**Finding a crystal with a set density among crystals that contain gold**

The question in this part is which of 12 crystals that contain gold has a density of 9.9 g/cm³, within 0.4 g/cm³, where the density is calculated for one candidate at a time with PBEsol in the unnamed code.

The following table gives the mean atomic mass of each candidate, which was known before the search.

| candidate | structure | mean atomic mass (u) |
|---|---|---|
| Gd2GaAu2As | P-6m2 | 142.18 |
| AlIn3Au2Sb6 | C222 | 124.66 |
| Cu4AuSn | F-43m | 94.98 |
| InNiAu2 | P4/mmm | 141.86 |
| CuAu3 | Cu3Au type | 163.61 |
| GaAuTeSe | I2_12_12_1 | 118.32 |
| Ag3AuPb3Bi | Pmm2 | 168.89 |
| InAuSn2 | P4/mmm | 137.30 |
| In2Ni3Au | P6/mmm | 100.45 |
| Sr2Au2SeSF2 | P4mm | 89.78 |
| ZrAu | P4/nmm | 144.10 |
| AuPt | WC type | 196.03 |

Since earlier results for crystals that contain gold show that a higher mean atomic mass generally comes with a higher density, this was used as a guide in the search.

The search begins with ZrAu, for which the calculation gives 12.4 g/cm³.

This is too high, so the next candidate should have a lower mean atomic mass: AlIn3Au2Sb6, with a mean atomic mass of 124.66 u, which gives 6.6 g/cm³.

A linear estimate from the last two results places the target near a mean atomic mass of 135.72 u. Among the candidates left, InAuSn2 is closest at 137.30 u, and its result is 9.8 g/cm³.

That is within the tolerance, which identifies this crystal as the one being searched for.